Finding the pressure that gives WMoO6 (P4/mmm) a chosen volume per atom

For WMoO6 (P4/mmm), the volume per atom should reach 13.325 Å³, give or take 0.020 Å³. The setting varied is the pressure, and each run uses r2SCAN in VASP 6.6.1. Runs are available only at the following settings: 0, 2.5, 5 and 7.5 GPa.

A first run at 0 GPa yields 13.728 Å³.

So far the result is too high. It is known that pressure lowers the volume per atom, which points the search toward 5 GPa. That run gives 13.459 Å³.

A linear estimate based on the last two runs suggests 7.5 GPa. Since 7.5 GPa is the nearest setting available, that is where the next run goes. It gives 13.335 Å³.

That is within the tolerance, so the search ends here.